The aim is to find the strain along [111] under uniaxial stress at which the uniaxial stress of PbTe (rock salt) equals 0.61 GPa to within 0.06 GPa. I use PBE calculations carried out with VASP. I could only run calculations at -1.5, -0.75, +0.75 and +1.5 %, so the answer is restricted to these settings.

My first run, at −0.75 %, gives −0.28 GPa. At this point my result was too low. It is known that more stretching needs more tensile stress, so the next setting I chose was +1.5 %, and it yielded 0.58 GPa. This is close enough to 0.61 GPa to meet the tolerance, and I stopped there.